# Searching crystals that contain gallium for a target Debye temperature

The target is a Debye temperature of 225 K, within 10 K. There are 12 crystals that contain gallium to choose from. Candidates are calculated one by one, using PBEsol in VASP 6.6.1.

We start from known values. Earlier calculations give the volume per atom of all candidates, listed here.

| candidate | volume per atom (Å³) |
|---|---|
| AlGaSe3 (Cc) | 24.4 |
| GaB2As2P (P3m1) | 15.6 |
| GaInP2 (P-4m2) | 22.6 |
| Ga5AsP4 (I-4) | 20.6 |
| Ga3BN4 (P-43m) | 9.8 |
| Sc2GaIn3N6 (C2/m) | 11.6 |
| GaCuO2 (R-3m) | 10.9 |
| Ga2InAsN2 (P3m1) | 16.2 |
| GaB3As4 (P-43m) | 15.7 |
| GaSb3P4 (Cm) | 21.2 |
| AlGaAu (half-Heusler) | 18.2 |
| Al2GaInN4 (P-42m) | 11.8 |

Earlier results for crystals that contain gallium show a trend. Those with a larger volume per atom mostly have a lower Debye temperature. This guides the choice.

The first candidate is GaCuO2. Its Debye temperature comes out at 471 K. That is too high. So the next crystal should have a larger volume per atom. The choice is AlGaAu, with a volume per atom of 18.2 Å³. It gives 230 K. That is close enough to 225 K. So this crystal is the answer. It took two runs.